We want the share of Y replaced by Ga at which YCuO2 (P6_3/mmc) has a volume per atom of 12.01 Å³, give or take 0.20 Å³. The runs below use PBEsol in VASP. For this one, runs can be done at 0, 25, 50, 75 and 100 % and nowhere in between.

The first run, at 50 %, gives 13.03 Å³. Too high, but a single run doesn't show the trend. A second run at 25 % gives 14.07 Å³. A straight line through the last two runs reaches the target at about 75 %. The nearest available setting is 75 %, which gives 12.00 Å³. That is within the tolerance, so the search stops here.